At which pressure does the Drude plasma energy of TiCu (P4/nmm) reach 4.518 eV, within 0.002 eV? We answer this with PBEsol calculations in Quantum ESPRESSO. The available settings are 0, 1.5, 3, 4.5 and 6 GPa. No other settings can be run.

First run: 0 GPa, giving 4.463 eV. The first run used an end setting and gave a value that was too low. Only settings on one side remain. The next is 3 GPa, which gives 4.519 eV. That is close enough to 4.518 eV. The search stops after two runs. Exactly 4.518 eV would need about 2.95 GPa, by interpolation between runs.